The search covers 13 crystals of three elements, looking for a density of 8.7 g/cm³ give or take 0.3 g/cm³. Each candidate is calculated in turn, with r2SCAN in GPAW. Below are the candidates and their already known mean atomic mass.

```
candidate,structure,mean atomic mass (u)
Ag2PdBr4,P4/mmm,91.7
Mg3PbSe4,Pm-3m,74.5
InAuSb,P4/nmm,144.5
LuPtBi,half-Heusler,193.0
Tl2MoCl6,Fm-3m,79.7
TiCu6W,Pmm2,76.6
TaNb3O10,Pm,44.3
GaAgTe2,P-4m2,108.2
AlInO3,P6_3/mmc,38.0
Ni2AuSn,F-43m,108.3
MgGeO3,R-3c,29.0
NaMgSb,P6_3mc,56.4
ZrHf5N6,P-6m2,89.0
```

Among crystals of three elements, a higher mean atomic mass has mostly gone with a higher density in earlier results. The search uses this as a guide, within crystals of three elements.

First candidate: TiCu6W. It gives 10.0 g/cm³. Above the target, so the search moves to a lower mean atomic mass. NaMgSb, with 56.4 u, gives 2.9 g/cm³. Joining the last two points with a straight line gives a mean atomic mass near 72.9 u. Mg3PbSe4, with 74.5 u, is nearest among the rest and gives 5.3 g/cm³. The search stops here without a result. The target was 8.7 g/cm³. Going by the rule and the values gathered, the mean atomic mass should lie between 74.5 u and 76.6 u, yet no candidate still to be tried falls within those bounds. TiCu6W came closest, at 10.0 g/cm³.